Which of the 11 crystals that contain zirconium reaches a density of 5.758 g/cm³, within 0.100 g/cm³? We answer this by calculating candidates one at a time with PBE in Quantum ESPRESSO. For each candidate we already know the mean atomic mass, as shown below.

```
candidate,structure,mean atomic mass (u)
ZrPd4Si,P-6,90.83
CsRbZrCl6,F-43m,58.03
ZrTi2Pb3O9,Pmm2,63.50
Zr3VO8,Immm,37.72
MgZrAl2O6,R32,26.55
Sr2ZrSnO6,Pmna,48.12
Zr2NbCN2,I4mm,52.56
SrZrHfPbO6,F-43m,66.05
ZrTiSi4,P2_1/m,41.91
ZrNbCN,P3m1,52.54
ZrAlB4,Pmmm,26.91
```

For crystals that contain zirconium, previous results suggest that the mean atomic mass and the density tend to rise together: a higher mean atomic mass mostly means a higher density. The search makes use of this. Our first calculation was for MgZrAl2O6. Its density is 4.537 g/cm³. Since the value is too low, we picked Zr3VO8, which has a higher mean atomic mass of 37.72 u. The result is 5.086 g/cm³. The last two results define a straight line that reaches the target at a mean atomic mass of about 51.39 u. Among those left, ZrNbCN is closest (52.54 u), and its result is 7.429 g/cm³. A linear estimate from the two most recent results gives a mean atomic mass of about 41.97 u. The nearest remaining crystal is ZrTiSi4, with 41.91 u, and it gives 4.462 g/cm³. Drawing a straight line through the last two results, we expect the target at a mean atomic mass of roughly 46.55 u. Sr2ZrSnO6, with 48.12 u, is the nearest remaining candidate and gives 5.729 g/cm³. This crystal is the one we were looking for, so the search stops here.